The aim of this series of runs is to find the share of Rh replaced by Ir at which the density of RhSbSe (P2_13) reaches 10.126 g/cm³, within 0.100 g/cm³. Each run is an r2SCAN calculation in VASP 6.6.1. Because runs are possible only at 0, 25, 50, 75 and 100 %, any setting outside this list lies beyond what the data set can address.

A first calculation at 0 % returns 8.372 g/cm³. The search began at one end of the settings, where the result turned out too low. Only one direction was left open after that, and the following run, at 25 %, gave 8.976 g/cm³.

According to a linear estimate based on the last two runs, the target is reached at about 73 %. The nearest available setting is 75 %, where the result is 10.187 g/cm³. As this lies within the tolerance of the target, the search ended at this point.